**Control of ionisation energy in MgSiN2 (R3m) by thickness of a film with (11-20) faces**

The task is to determine the thickness of a film with (11-20) faces at which the ionisation energy of MgSiN2 (R3m) reaches 5.97 eV, within 0.01 eV. This is addressed by calculations with HSE06@PBE in GPAW. Prior to these calculations, all structures were relaxed with PBE. Calculations are available only at the following settings: 4.6, 6.2, 7.7 and 9.3 Å.

An initial run is made at 7.7 Å and gives 5.76 eV. Since the result falls short of the target and the direction is not yet known, a further run is made at 9.3 Å, giving 5.68 eV.

The last step went in the wrong direction, so the next run is made at 4.6 Å, on the other side. It gives 5.97 eV. The result agrees with the target of 5.97 eV within the tolerance, so no further runs are needed.